The question here is what share of Sn replaced by Ge brings the median optical transition energy of Sn2O3 (R-3) to 9.0 eV, to within 0.1 eV. Calculations with r2SCAN+rVV10 (shifted to the r2SCANh gap) in VASP 6.6.1 answer it. Calculations were possible at 0, 25, 50, 75 and 100 %, and at no other settings.

Starting at 25 % gives 7.7 eV. That's too low, and one run doesn't show which way to go, so the next is at 50 %. It gives 8.2 eV. Drawing a straight line through the last two results puts the target near 90 %. I ran the nearest setting, 100 %, and got 9.0 eV. With 9.0 eV at 100 %, the target is met. The search took three runs in all.